Using PBE in Quantum ESPRESSO, we determined the share of Cs replaced by Tl required for the lattice parameter b of CsPbBr3 (Pnma) to equal 4.60 Å within 0.01 Å. Runs are available at 0, 25, 50 and 75 % and at no other settings.

The search started at 25 %, where the value obtained was 4.62 Å. The result lies above the target. To establish the trend, a second point was calculated at 50 %, giving 4.59 Å. The result is within the tolerance, and no further runs were needed. In total the search took two runs.